Among 11 crystals that contain strontium, one with a maximum zone-centre phonon frequency without LO shift of 432 cm⁻¹ (tolerance 20 cm⁻¹) is wanted. Candidates are calculated singly with PET-MAD-S 1.6 in UPET 0.3.1.

For each candidate, the mean nearest-neighbour distance is already known from previous calculations:

| candidate | mean nearest-neighbour distance (Å) |
|---|---|
| SrMgF4 (R-3m) | 2.18 |
| SrMgBr4 (P4/mmm) | 3.03 |
| SrHg2As2 (R-3m) | 2.76 |
| Sr2VInO6 (P4/mmm) | 2.09 |
| Sr3Bi2O8 (R-3m) | 2.09 |
| SrPbCl4 (R-3m) | 3.03 |
| Sr2InCdHg4 (R-3m) | 3.22 |
| SrAl4PbTe8 (P422) | 2.76 |
| Sr2AsBr (R-3m) | 3.14 |
| SrZrPt2Bi2 (R3m) | 2.80 |
| SrCaAsBr (P4/mmm) | 3.05 |

Among crystals that contain strontium, a larger mean nearest-neighbour distance has mostly gone with a lower maximum zone-centre phonon frequency without LO shift in earlier results. The search uses this to pick candidates.

1. First, Sr2AsBr is calculated, giving a maximum zone-centre phonon frequency without LO shift of 162 cm⁻¹.
2. That is too low, so a crystal with a smaller mean nearest-neighbour distance comes next: SrHg2As2, with a mean nearest-neighbour distance of 2.76 Å. It gives 158 cm⁻¹.
3. The result for SrHg2As2 moved away from the target, against the rule of thumb, so the mean nearest-neighbour distance is not all that counts. Since the value is too low, we choose SrMgF4, whose mean nearest-neighbour distance is smaller at 2.18 Å. The result is 423 cm⁻¹.

This crystal meets the target of 432 cm⁻¹ within tolerance, so the search stops.